Target volume per atom in crystals that contain tellurium: candidate search

Target: a volume per atom of 22.1 Å³, within 0.7 Å³, among 9 crystals that contain tellurium. Candidates are calculated one at a time with PBE in VASP.

The mean atomic mass of each candidate is already known:

| candidate | structure | mean atomic mass (u) |
|---|---|---|
| MgScTe2I | I-4m2 | 90.3 |
| Zn4Te2SeS | Pm | 78.5 |
| MgZnTe2O8 | P2 | 39.4 |
| HgTe | CsCl type | 164.1 |
| HgCdTe2 | Pmn2_1 | 142.1 |
| ZnCdTeSe | Ima2 | 96.1 |
| ScGeSbTe2Se2 | I-4m2 | 93.2 |
| Hf4Te3SO20 | Pm | 51.7 |
| Mg3Zn3TeS5 | P3m1 | 46.4 |

Earlier results for crystals that contain tellurium show that those with a higher mean atomic mass mostly have a larger volume per atom. This guides the choice of candidates.

Starting with ZnCdTeSe, the calculation gives 29.6 Å³. Above target. Hf4Te3SO20, whose mean atomic mass is lower at 51.7 u, gives 17.8 Å³. The last two results, joined by a straight line, place the target near a mean atomic mass of 67.9 u. Zn4Te2SeS, with 78.5 u, is closest of those left. Result: 25.6 Å³. Outcome: no match. Expected mean atomic mass: 51.7 u to 78.5 u, based on results to date and the rule guiding the search. Untried candidates in this interval: none. Closest: Zn4Te2SeS, at 25.6 Å³. Total: three runs.